# Which of the crystals that contain silicon has the wanted volume per atom?

Among 12 crystals that contain silicon, one with a volume per atom of 15.91 Å³, within 0.20 Å³, is wanted. The calculations are done with MACE-MPA-0 in MACE 0.3.16, candidate by candidate.

The following table shows the known mean atomic mass of each candidate.

<table>
<tr><th>candidate</th><th>mean atomic mass (u)</th></tr>
<tr><td>Si5Ge2Sn3 (Cm)</td><td>64.2</td></tr>
<tr><td>NbMnSi2 (P2_1)</td><td>51.0</td></tr>
<tr><td>MnCoSi (Pnma)</td><td>47.3</td></tr>
<tr><td>Cu3Si (Cu3Au type)</td><td>54.7</td></tr>
<tr><td>Hf2TiCo3SiGe2 (Pm)</td><td>83.9</td></tr>
<tr><td>CoPdSiGe (Pmn2_1)</td><td>66.5</td></tr>
<tr><td>Ta3WSi8 (Immm)</td><td>79.3</td></tr>
<tr><td>HfNb2SiC2 (P3m1)</td><td>69.4</td></tr>
<tr><td>VW2Si6 (Immm)</td><td>65.2</td></tr>
<tr><td>Ta2CrSi6 (C222)</td><td>64.7</td></tr>
<tr><td>Ta3SiGe5 (C2)</td><td>103.8</td></tr>
<tr><td>Si3CO8 (C2)</td><td>18.7</td></tr>
</table>

For crystals that contain silicon, a higher mean atomic mass has mostly gone together with a larger volume per atom in earlier results, and this helps us decide which candidate to try.

For Si3CO8, the first candidate, the calculated volume per atom is 12.34 Å³. The value falls short of the target, so we go to a higher mean atomic mass. For NbMnSi2 (mean atomic mass 51.0 u), the result is 14.40 Å³. The linear estimate from the last two results is a mean atomic mass of about 74.7 u. The closest remaining candidate is Ta3WSi8, with 79.3 u, and it yields 14.21 Å³. With Ta3WSi8, the value moved away from the target. The rule of thumb does not hold here, which means the mean atomic mass is not all that counts. We continue. Since the result is below the target, we look for a higher mean atomic mass. Hf2TiCo3SiGe2, at 83.9 u, gives 14.54 Å³. The value lies below the target. We therefore choose a crystal with a higher mean atomic mass, namely Ta3SiGe5 (103.8 u), which gives 15.86 Å³. With a result this close to 15.91 Å³, this crystal is the answer, found after five runs.